Calculations with PBEsol in VASP were performed for one candidate at a time, to identify which of 9 crystals of four elements has a formation energy of −0.588 eV/atom within 0.040 eV/atom.

Earlier calculations give the following values of the mean nearest-neighbour distance for the candidates.

| candidate | structure | mean nearest-neighbour distance (Å) |
|---|---|---|
| CuPdSnBi | P3m1 | 2.67 |
| AlGa2AsN4 | P-42m | 1.95 |
| La2NiHgO6 | R-3 | 2.02 |
| Y2Al2In3N7 | R3m | 2.26 |
| Pt3RuSi2Ge2 | Pm | 2.44 |
| FeCu2WSb2 | P4mm | 2.58 |
| GaIn3Sb3As | Aem2 | 2.64 |
| Hg4TeSeS2 | P3m1 | 2.60 |
| Y3ScGa2N6 | Pmmm | 2.31 |

Within crystals of four elements, earlier results link a larger mean nearest-neighbour distance to a higher formation energy in most cases. The candidates were chosen on this basis.

First, GaIn3Sb3As was calculated. The result is −0.101 eV/atom.

Since the value exceeds the target, Pt3RuSi2Ge2 was taken next because of its smaller mean nearest-neighbour distance of 2.44 Å. The result is −0.612 eV/atom.

With this result within the tolerance, the search is complete. It required two runs.